Candidates: 12 crystals of space group C2/m that contain chlorine. Wanted: a density of 3.481 g/cm³, allowing 0.100 g/cm³. Each is calculated in turn with PBE in VASP. Candidates with their known mean atomic mass:

| candidate | mean atomic mass (u) |
|---|---|
| CsRbLi4Cl6 | 38.24 |
| NiH4Cl2O2 | 18.40 |
| Y4PClO4 | 48.60 |
| Na3Ag2Cl5 | 46.20 |
| Y4SbClO4 | 57.68 |
| Na3Li2Cl5 | 26.01 |
| Li12IBr2Cl9 | 28.71 |
| NaZr2CoCl11 | 43.62 |
| LuTiClO3 | 51.05 |
| Ba2SiN2Cl2 | 57.38 |
| Li12I2BrCl9 | 30.67 |
| Y4AsClO4 | 53.00 |

In earlier results for crystals of space group C2/m that contain chlorine, a higher density was mostly found together with a higher mean atomic mass. This steers the choice.

First candidate: NiH4Cl2O2, density 2.429 g/cm³.

Result below target. Next candidate Li12IBr2Cl9, whose mean atomic mass of 28.71 u is higher. It gives 2.568 g/cm³.

Going to a higher mean atomic mass because the value is too low: CsRbLi4Cl6, mean atomic mass 38.24 u, result 2.589 g/cm³.

That is below the target. Moved to a higher mean atomic mass with Y4PClO4, at 48.60 u. Result: 4.454 g/cm³.

The last two results, joined by a straight line, meet the target at a mean atomic mass of about 43.20 u. Of the remaining crystals, NaZr2CoCl11 (43.62 u) is closest. It gives 2.755 g/cm³.

From a linear estimate the target should lie at a mean atomic mass of about 45.75 u. The nearest candidate still untried is Na3Ag2Cl5, at 46.20 u, which gives 3.396 g/cm³.

Match found: this is the crystal that was looked for. Search closed.